### Search among crystals that contain cadmium for a crystal with a specified transverse speed of sound

Among 14 crystals that contain cadmium, the aim was to find one with a transverse speed of sound of 2.099 km/s within 0.060 km/s. The transverse speed of sound was calculated for one candidate at a time with PBEsol in the unnamed plane-wave code. The mean nearest-neighbour distance of each candidate, known from earlier calculations, is listed below.

| candidate | mean nearest-neighbour distance (Å) |
|---|---|
| ZnCd2Te3 (C2) | 2.7042 |
| Cd2SO (P4/mmm) | 2.5010 |
| CaCdBiF (P4/nmm) | 2.6940 |
| Cd2SiGeN4 (I-4) | 1.8926 |
| CdHg2S3 (Imm2) | 2.5297 |
| MgZnCd2TeSe3 (P1) | 2.5335 |
| ZnCdO2 (P4/mmm) | 2.2529 |
| Ga2CdTe4 (I-4) | 2.6579 |
| Zn3Be2CdTe6 (P1) | 2.5099 |
| AlCdNO (Pmc2_1) | 1.9208 |
| Cd4Hg2SeS5 (P3m1) | 2.5366 |
| Mg4CdSe4S (Imm2) | 2.5430 |
| Mg2ZnCdO4 (P-4m2) | 2.0032 |
| CdPbAsP (Cc) | 2.5843 |

Candidates were selected using the trend found earlier for crystals that contain cadmium: a larger mean nearest-neighbour distance mostly came with a lower transverse speed of sound. The first candidate was Cd4Hg2SeS5, for which the transverse speed of sound came out as 1.676 km/s. The result was too low, so a crystal with a smaller mean nearest-neighbour distance was chosen next: ZnCdO2, with a mean nearest-neighbour distance of 2.2529 Å. It gave 2.673 km/s. The straight line through the previous two results reached the target at a mean nearest-neighbour distance of about 2.4162 Å. Among those left, Cd2SO was nearest, at 2.5010 Å, and its result was 2.470 km/s. Since the value exceeded the target, the next candidate had a larger mean nearest-neighbour distance. This was MgZnCd2TeSe3 (2.5335 Å), which gave 1.820 km/s. Since the value fell short of the target, the next candidate had a smaller mean nearest-neighbour distance. This was Zn3Be2CdTe6 (2.5099 Å), which gave 2.133 km/s. This matched the target of 2.099 km/s within the tolerance, so this crystal was the one being looked for.